# Screening crystals of space group C2 that contain tin for a target band gap

Here we search 12 crystals of space group C2 that contain tin for a band gap of 0.59 eV, allowing 0.10 eV either way. Every calculation is a PBE run in GPAW 26.7.0, made for one candidate before moving on. Earlier calculations have provided the volume per atom for every candidate. These are collected in the following table.

```
candidate     volume per atom (Å³)
CuAuSn4Pb4                   27.27
CdGe2SnO7                    13.44
Si2SnO6                      14.85
CoCu2SnTe4                   28.23
Si11Sn                       21.56
Si2SnS6                      24.58
SiGe2SnS8                    25.74
MgSi2SnO7                    11.67
SiGeSn2S8                    26.91
Si2SnSe6                     28.85
Si3Ge5Sn2C10                 12.49
Cd4CuAuSn4                   24.19
```

Earlier results for crystals of space group C2 that contain tin show that those with a larger volume per atom mostly have a smaller band gap. We use this to guide the choice.

1. For the first candidate, CuAuSn4Pb4, we obtain a band gap of 0.00 eV.
2. The target has not been reached, and so the next choice is Cd4CuAuSn4, with a smaller volume per atom (24.19 Å³). This gives 0.00 eV.
3. That is too low, so we turn to a crystal with a smaller volume per atom: Si2SnO6, whose volume per atom is 14.85 Å³. It gives 3.28 eV.
4. A linear estimate from the last two results points to a volume per atom of roughly 22.51 Å³. Among those not yet tried, Si11Sn lies nearest with 21.56 Å³, and we obtain 0.54 eV.

This is the crystal we were looking for, so the search ends here.